Searching crystals of space group P3m1 for a wanted maximum zone-centre phonon frequency without LO shift

Which of these 9 crystals of space group P3m1 has a maximum zone-centre phonon frequency without LO shift of 258 cm⁻¹, within 20 cm⁻¹? The maximum zone-centre phonon frequency without LO shift is calculated with PET-MAD-S 1.6 in UPET, one candidate at a time. The volume per atom of every candidate is already known from earlier calculations:

| candidate | volume per atom (Å³) |
|---|---|
| Hg2TeSe | 32.69 |
| Mg2Pb2TeSe3 | 34.07 |
| Si2Ge2SnC | 19.45 |
| ScAlAs2 | 25.68 |
| In6AsP5 | 26.15 |
| Ge3Pb | 27.61 |
| HfTiVN3 | 10.00 |
| ZrHfNbN3 | 11.56 |
| InAuPdSn | 21.22 |

In earlier results for crystals of space group P3m1, the ones with a larger volume per atom have mostly had a lower maximum zone-centre phonon frequency without LO shift. We use this to pick the next candidate.

First up is Hg2TeSe. Its maximum zone-centre phonon frequency without LO shift comes out at 162 cm⁻¹. That is too low, so next comes a crystal with a smaller volume per atom: Ge3Pb, at 27.61 Å³. It gives 264 cm⁻¹. So this is the crystal we were looking for.